Selection of a crystal with a prescribed ionisation energy from films with (100) faces

The question considered is which of 12 films with (100) faces reaches an ionisation energy of 4.1 eV, with a tolerance of 0.2 eV. The ionisation energy is computed candidate by candidate, with vdW-DF-cx in SIESTA. The crystal structures were relaxed beforehand with PBEsol.

Each candidate's band gap has already been calculated. The values are given in the table below.

```
candidate        crystal structure    film  band gap (eV)
La2Si3N4O3(100)            P-42_1m  11.7 Å          1.925
HfO2(100)                 P4_2/nmc   7.1 Å          3.699
NaZnAs(100)                 P4/nmm   8.2 Å          0.412
ZrO2(100)                   Pca2_1   7.9 Å          3.563
MgTaNbO6(100)              P-42_1m   9.5 Å          2.760
NbAlO4(100)                   C2/m   5.8 Å          3.575
Ga3AsP2(100)                Cmc2_1   5.8 Å          0.994
LiAgSe(100)                   P2_1   4.1 Å          1.488
AlIn4As3P2(100)              I-4m2   4.2 Å          1.698
TaPO5(100)                  P4/nmm   6.5 Å          2.895
Zn4CdSe5(100)                I-4m2   8.1 Å          1.962
Sr4BiSb(100)                  I4mm   5.0 Å          0.268
```

Among films with (100) faces, a larger band gap has mostly gone with a higher ionisation energy in earlier results, and the search uses this as a guide.

The first candidate is AlIn4As3P2(100), with an ionisation energy of 5.2 eV. To bring the result down, a crystal with a smaller band gap is chosen, namely LiAgSe(100) at 1.488 eV, and it yields 4.1 eV. With this result the target of 4.1 eV is met within the tolerance, and this crystal is therefore the answer.